## The density of crystals of three elements and the search for a match

Which of 17 crystals of three elements has a density of 5.11 g/cm³, within 0.20 g/cm³? We calculate the density for one candidate at a time, with PBE+D2 in Quantum ESPRESSO.

The table below gives the mean atomic mass of each candidate, which is known in advance.

```
candidate              mean atomic mass (u)
Al3SbAs2 (P3m1)                       58.76
AlIn3N4 (P-43m)                       53.43
InBrO (Pmmn)                          70.24
Al3As2N (P3m1)                        40.80
InAlN2 (R3m)                          42.45
Si4Ge3C (P-43m)                       42.78
LiMgAs (half-Heusler)                 35.39
Co2AgPd (P-6m2)                       83.04
GeSnSe2 (R-3m)                        87.32
Al4As3P (P-43m)                       45.46
Al3InN4 (P-43m)                       31.47
ZnSiN2 (P3m1)                         30.37
YInN2 (P4/mmm)                        57.94
ScAlN2 (P4/mmm)                       24.99
Ni2SbAs (P-6m2)                       78.52
Si2GeC (P-4m2)                        35.20
Ti4C3N (Pm-3m)                        30.19
```

Earlier results give a useful hint, at least for crystals of three elements. The mean atomic masses and densities mostly move together. So a candidate with a higher mean atomic mass likely has a higher density.

Co2AgPd comes first. It gives 10.28 g/cm³.

That is too high. So the next crystal should have a lower mean atomic mass. We pick Ti4C3N, with 30.19 u. It gives 5.04 g/cm³.

That is close enough to 5.11 g/cm³. The search among the crystals ends here.